This report tracks a search among 13 crystals of the CsCl type for a lattice parameter a of 3.9115 Å within 0.0500 Å, using PBEsol in VASP, one candidate per run. The mean atomic mass is available for all candidates:

```
candidate	mean atomic mass (u)
VRu	76.01
NbRu	96.99
TiAu	122.42
AlAu	111.98
LiF	12.97
BiAs	141.95
NbTe	110.25
BeS	20.54
MoSe	87.46
TaRu	141.01
NaY	55.95
LaTl	171.64
SiC	20.05
```

Among crystals of the CsCl type, a higher mean atomic mass has mostly gone with a larger lattice parameter a in earlier results, and the choice follows this.

1. The first candidate is TaRu, with a lattice parameter a of 3.1405 Å.
2. The value falls short, so we choose a higher mean atomic mass. LaTl, with 171.64 u, gives 3.9155 Å.

With the target, 3.9115 Å, met, this is the crystal sought. The search ends after two runs.